Among 9 crystals that contain titanium, I looked for one with a maximum zone-centre phonon frequency without LO shift of 818.2 cm⁻¹ to within 20.0 cm⁻¹. The calculations were done with PET-MAD-S 1.6 in UPET 0.3.1, one candidate at a time.

For reference, these are the mean nearest-neighbour distances of the candidates, known from earlier calculations:

```
candidate   structure  mean nearest-neighbour distance (Å)
Zr2HfTiSi4       Pmm2                                2.650
HfTi2C3        I4/mmm                                2.161
Ti2W5            Fmmm                                2.737
HfTi2CN2       I4/mmm                                2.128
HfTiN2         P4/nmm                                2.112
HfTi2TaN4        Pmm2                                2.160
ZrTi3V2N6        Pmm2                                2.094
Ti2NbWO8           Cm                                1.864
TiSiO4          F-43m                                1.647
```

Among crystals that contain titanium, a larger mean nearest-neighbour distance has mostly gone with a lower maximum zone-centre phonon frequency without LO shift in earlier results. That helped decide which candidate to try.

The first calculation, for ZrTi3V2N6, gave 617.4 cm⁻¹. The value is too low, so the next choice was Ti2NbWO8, whose mean nearest-neighbour distance is smaller at 1.864 Å. It came out at 822.5 cm⁻¹. That matches the target of 818.2 cm⁻¹ within the tolerance, so this is the crystal I was looking for. It took two runs to find it.